Among 11 films that contain scandium we look for a crystal whose density of states near the Fermi level is 1.67 states/eV per atom to within 0.05 states/eV per atom. Each candidate is calculated separately with PBEsol, using GPAW.

Earlier calculations have already determined the mean nearest-neighbour distance of each candidate. These values are listed here.

| candidate | crystal structure | film | mean nearest-neighbour distance (Å) |
|---|---|---|---|
| ScIn2Se3(001) | – | 8 Å, In at the surface | 2.731 |
| ScNbC2(10-10) | R-3m | 5.5 Å | 2.049 |
| LiScIr6(111) | – | 9 Å, Li at the surface | 2.656 |
| Sc3In(111) | Cu3Au type | 7.7 Å | 3.112 |
| YSc(11-20) | WC type | 6.9 Å | 3.219 |
| MgScAg2(110) | – | 10 Å, Mg at the surface | 2.856 |
| ScTe(10-10) | NiAs type | 7.0 Å | 2.852 |
| Sc2In(10-10) | P6_3/mmc | 12.9 Å | 2.925 |
| ScBi(001) | rock salt | 8.9 Å | 2.914 |
| ScAl2P3(11-20) | P-6m2 | 7.2 Å | 2.420 |
| Sc5In5Sb4N6(11-20) | – | 8 Å, Sb at the surface | 2.326 |

The choice is guided by a trend seen in earlier results for films that contain scandium: where the mean nearest-neighbour distance is larger, the density of states near the Fermi level is mostly higher.

The search begins with ScBi(001), and the result is 0.22 states/eV per atom. The last value is too low. Choosing a larger mean nearest-neighbour distance leads to YSc(11-20), with a mean nearest-neighbour distance of 3.219 Å, which gives 1.84 states/eV per atom. Linear estimate from the last two results: the target should lie at a mean nearest-neighbour distance near 3.187 Å. The closest remaining candidate is Sc3In(111), with 3.112 Å. Its result is 1.64 states/eV per atom. Since this value is within the tolerance of the target, the crystal is the one sought, found after three runs.